At which share of Sn replaced by Al does SrLiSn (P6_3/mmc) have a longitudinal speed of sound of 3.78 km/s, within 0.03 km/s? The calculations below, done with SevenNet-l3i5 in SevenNet 0.13.0, answer this. The setup allows runs at 25, 50, 75 and 100 % and at no other settings.

The first setting is 50 %. The result is 3.61 km/s.

The value lies below the target. To learn which way to go, a second run was made at 25 %, giving 3.51 km/s.

From a straight line through the last two points, the target falls at about 92 %. At 100 %, the nearest setting, the result is 4.08 km/s.

The target lies between the results at 50 % and 100 %, so the next run is at 75 %, between them. It gives 3.78 km/s.

That is close enough to 3.78 km/s, so no further runs are needed.